We ask at which isotropic strain the minimum direct gap of AgCl (rock salt) reaches 2.85 eV, within 0.01 eV, and answer this with calculations using PBEsol in the unnamed plane-wave code. Only the settings -3, -2.5, -2, -1.5, -1, -0.5, 0, +0.5, +1, +1.5, +2, +2.5 and +3 % enter the calculations, so the answer must come from among them.

A first run at 0 % returns 3.03 eV.
We need a second point to find the direction, as the result is too high. At +1.5 %, the calculation yields 2.87 eV.
The last step helps but does not reach the target. Moving on to +2 % yields 2.82 eV.
The neighbouring settings +1.5 % and +2 % give results on either side of 2.85 eV, but neither falls within the tolerance. The closer of the two is +1.5 %, with 2.87 eV. A straight line between the two results reaches the target at about +1.70 %.